This search looked among 9 crystals of space group Cm for one with a band gap of 1.9 eV, within 0.1 eV. Candidates were calculated one after another using TPSS in VASP. Relaxed structures were taken from prior PBE calculations. The mean atomic mass of every candidate was already known and is listed below.

\begin{tabular}{lr}
\hline
candidate & mean atomic mass (u) \\
\hline
Si5SnC6 & 28 \\
Nb3AsP2 & 69 \\
TaNbC2 & 74 \\
SiGe & 50 \\
Ge2TeS & 76 \\
Y2Al3GaN6 & 34 \\
GaIn2Sb2P & 96 \\
GeSnTeSe & 99 \\
GeSnTe2 & 112 \\
\hline
\end{tabular}

Among crystals of space group Cm, a higher mean atomic mass mostly went with a smaller band gap in earlier results, and the search made use of this.

First, TaNbC2 was calculated, giving 0.0 eV.

This was too low, so a crystal with a lower mean atomic mass came next: Si5SnC6, with a mean atomic mass of 28 u. It gave 1.9 eV.

This was the crystal that had been looked for, and the search ended after two runs.